The task is to find, among 8 crystals of space group Pmm2, a crystal with an effective hole mass of 2.31 mₑ give or take 0.06 mₑ. We work through the candidates one by one, using LDA in SIESTA 5.4.2. All calculations start from crystal structures relaxed with PBE+D3(BJ).

Here are the values of band gap for the candidates, known from earlier calculations.

| candidate | band gap (eV) |
|---|---|
| ZrGe2SnO8 | 0.68 |
| ZrHfSi2O8 | 2.68 |
| WMo3Se8 | 0.75 |
| TaReMo2S8 | 0.49 |
| Ti2BrN2Cl | 0.51 |
| HfTi2GeO8 | 2.10 |
| ZrHfGe2O8 | 0.89 |
| WMo3S8 | 0.72 |

When choosing among crystals of space group Pmm2, it helps that a larger band gap has mostly gone with a larger effective hole mass in earlier results for such crystals. We let this guide the search. First up is ZrHfGe2O8. Its effective hole mass is 1.56 mₑ. The value lies below the target, so we turn to HfTi2GeO8, whose band gap of 2.10 eV is larger. It comes out at 2.28 mₑ. This is the crystal we were looking for.